### Identifying, among crystals that contain molybdenum, a crystal with the required volume per atom

The question is which of 15 crystals that contain molybdenum has a volume per atom of 16.37 Å³, to within 0.20 Å³. The volume per atom is calculated for one candidate at a time with UPET 0.3.1 at the PET-OMAD-S level. For each candidate, the mean atomic mass is available beforehand, as shown below.

| candidate | mean atomic mass (u) |
|---|---|
| NbMo3 (R-3m) | 95.19 |
| WMo2 (CdI2 type) | 125.25 |
| Ta2MoCN2 (Amm2) | 82.98 |
| TaV4Mo (F-43m) | 80.11 |
| WMoSiC (Pmm2) | 79.97 |
| NbMo3N4 (C2/m) | 54.60 |
| Hf8Mo4CN3 (P-3m1) | 116.61 |
| WMoC2 (Imm2) | 75.95 |
| WMoSi3Ge (P4mm) | 72.78 |
| Al2W3Mo3 (R32) | 111.67 |
| TaMo (P4/nmm) | 138.45 |
| MoSiC2 (P3m1) | 37.01 |
| Ti2WMoCN (Pmm2) | 66.92 |
| Ta2NbMoC4 (Cm) | 74.85 |
| Au2MoO4 (spinel) | 79.13 |

Among crystals that contain molybdenum, a higher mean atomic mass has generally gone together with a larger volume per atom in earlier results. The search makes use of this.

1. The calculation for NbMo3, the first candidate, yields 15.81 Å³.
2. As the result falls short of the target, the next candidate should have a higher mean atomic mass. Hf8Mo4CN3, with 116.61 u, yields 15.24 Å³.
3. With Hf8Mo4CN3, the value has moved in the wrong direction, so factors other than the mean atomic mass must play a part. The search goes on. Being too low, the result points towards a higher mean atomic mass. The choice falls on WMo2 (125.25 u), which gives 15.46 Å³.
4. The value lies below the target, and TaMo, whose mean atomic mass of 138.45 u is higher, is tried next. The result is 16.40 Å³.

The result agrees with the target of 16.37 Å³ to within the tolerance, so this crystal is the one required.